# A crystal with the target longitudinal speed of sound among crystals of space group P1

Among 11 crystals of space group P1, I searched for one whose longitudinal speed of sound equals 7.21 km/s to within 0.10 km/s, using PET-MAD-S 1.6 calculations in UPET, one candidate at a time. Each candidate's mean nearest-neighbour distance was already available from earlier calculations. I list them here.

```
candidate	mean nearest-neighbour distance (Å)
Zn2Si2SbAsP2	2.344
CdCu2GeS4	2.295
Si5C7	1.720
Zn2Ge2SbAsP2	2.400
SiSn3Se7S	2.401
Be2SiSnSb2As2	2.373
Zn2Sn2SbAsP2	2.462
Si3Ge5SnPb	2.463
Zn2Pb2SbAsP2	2.480
Al3Ga5P4N4	2.044
TaNbPN	2.309
```

Among crystals of space group P1, a larger mean nearest-neighbour distance has mostly gone with a lower longitudinal speed of sound in earlier results, and I chose candidates accordingly. The first candidate is TaNbPN, whose longitudinal speed of sound comes out as 6.39 km/s. The value is below the target. Moving to a smaller mean nearest-neighbour distance, I calculated CdCu2GeS4, whose mean nearest-neighbour distance is 2.295 Å, and found 4.78 km/s. The result for CdCu2GeS4 moved away from the target, contrary to the rule of thumb, so the mean nearest-neighbour distance is clearly not the only factor. I continued the search from here. Since the result falls short of the target, the next candidate has a smaller mean nearest-neighbour distance. I took Al3Ga5P4N4 (2.044 Å) and obtained 7.21 km/s. With this result, the crystal meets the target value 7.21 km/s, and no further candidates were needed.